The question considered here is the pressure at which CaMg2As2 (P-3m1) attains a minimum direct gap of 1.80 eV, with a tolerance of 0.02 eV. Calculations with LDA, carried out in CP2K, are used to answer it. Calculations are available only at 0, 1, 2, 3 and 4 GPa.

Initially, a run is made at 3 GPa. It returns 1.89 eV.

Since the result exceeds the target and the direction of the dependence is not yet known, a further run follows at 4 GPa. The result there is 1.97 eV.

On a linear estimate from the last two points, the target would be met at about 1.9 GPa. A run at 2 GPa, the nearest setting available, gives 1.81 eV.

This is within the tolerance of the target, and the search ends here.